### Screening films that contain tellurium for a target electron affinity

Suppose an electron affinity of 3.45 eV is required, within 0.04 eV. Which of 12 films that contain tellurium provides it? We calculate candidates one at a time, using CP2K with PBE. All geometries come from an earlier relaxation with PBEsol. The band gap of each candidate is known from earlier calculations and is listed in the table below.

| candidate | crystal structure | film | band gap (eV) |
|---|---|---|---|
| VSbTe4(100) | Pmn2_1 | 3.6 Å | 0.608 |
| TlBiTe2(11-20) | R-3m | 9.0 Å | 0.615 |
| GeSnTeSe(010) | Cm | 6.3 Å | 0.509 |
| Zn2TeSe(100) | Pmn2_1 | 8.3 Å | 2.158 |
| Ge4TeSeS2(010) | Cm | 5.9 Å | 0.648 |
| GaInTe5(100) | I-4 | 15.9 Å | 0.900 |
| Ge2Sb2Te5(010) | Cm | 6.0 Å | 0.430 |
| Cd5HgTe3Se3(010) | Cm | 6.7 Å | 1.306 |
| Zn2CdTe3(100) | I-4m2 | 8.8 Å | 1.682 |
| K4TeSe(11-20) | R-3m | 5.6 Å | 1.842 |
| Pt2TeSe2S(010) | Cm | 3.8 Å | 0.573 |
| Ge4SnTe3Se2(010) | Cm | 8.2 Å | 0.643 |

To guide the choice, we use a trend from earlier results for films that contain tellurium: those with a larger band gap mostly have a smaller electron affinity.

1. We begin with K4TeSe(11-20) and obtain 1.72 eV.
2. Too low, then. Next is Ge2Sb2Te5(010), whose band gap of 0.430 eV is smaller, and it yields 3.95 eV.
3. From a linear estimate, the target corresponds to a band gap near 0.747 eV. The closest remaining crystal is Ge4TeSeS2(010), at 0.648 eV, and its result is 4.26 eV.
4. Contrary to expectation, Ge4TeSeS2(010) takes us further from the target, a sign that band gap is not all that counts. We continue searching. To bring the result down, the search picks a crystal with a larger band gap: Cd5HgTe3Se3(010) (1.306 eV). It gives 3.97 eV.
5. Too high, then. Next is Zn2CdTe3(100), whose band gap of 1.682 eV is larger, and it yields 3.45 eV.

This is the crystal we were looking for, so the search ends.